### Finding, among crystals of space group Fm-3m that contain fluorine, a crystal that meets a required electronic permittivity

This section follows a search among 12 crystals of space group Fm-3m that contain fluorine for an electronic permittivity of 2.38, within 0.02, in which the candidates are calculated one at a time with PBEsol in VASP. The band gap of each candidate is already known from earlier calculations and is listed in the following table.

```
candidate  band gap (eV)
Cs2GeF6            6.288
NaBiF6             2.898
Rb2InAgF6          1.525
Cs2NiF6            1.645
K2InAgF6           1.356
CaTiF6             4.822
Cs2NaYF6           7.081
NaSbF6             5.016
K2MgZnF6           5.520
CaHfF6             7.540
CaZrF6             6.976
K2PdF6             2.184
```

Earlier results for crystals of space group Fm-3m that contain fluorine show that those with a larger band gap mostly have a lower electronic permittivity. This guides the choice among the candidates.

We begin with Cs2NaYF6, for which the calculation gives 2.34. To raise the result, a crystal with a smaller band gap is chosen, namely CaZrF6 at 6.976 eV, and it yields 1.98. That CaZrF6 moves the result away from the target runs against the rule of thumb and indicates that more than the band gap is involved. The search continues from here. Since the result falls short of the target, we turn to a smaller band gap and take NaBiF6, with 2.898 eV, which gives 1.89. The result for NaBiF6 departs from the target, against the rule of thumb, which makes clear that the band gap is not all that counts. The search proceeds nonetheless. Being too low, this points towards a smaller band gap. The candidate K2InAgF6, with a band gap of 1.356 eV, gives 2.51. A linear estimate through the last two points gives a band gap of about 1.679 eV for the target. The remaining candidate closest to this is Cs2NiF6, with 1.645 eV, and the calculation gives 2.39. With this value inside the tolerance, the crystal in question has been found.